**Setting the mean nearest-neighbour distance of Ta (bcc) by varying the shear strain between [110] and [001]**

We determine the shear strain between [110] and [001] at which Ta (bcc) has a mean nearest-neighbour distance of 2.8426 Å. The tolerance is 0.0020 Å. Calculations use PBE as implemented in ABINIT 10.8.3. Calculations are available only at 0, +1.12, +2.25 and +3.38 %.

The first run, at 0 %, gives 2.8744 Å. Starting from the end of the range gives a value that exceeds the target. All remaining settings lie on one side. The next choice is +1.12 %, giving 2.8592 Å.

A linear estimate places the target near +2.3 %. The closest available setting is +2.25 %. The run gives 2.8439 Å. With this result inside the tolerance, the search stops.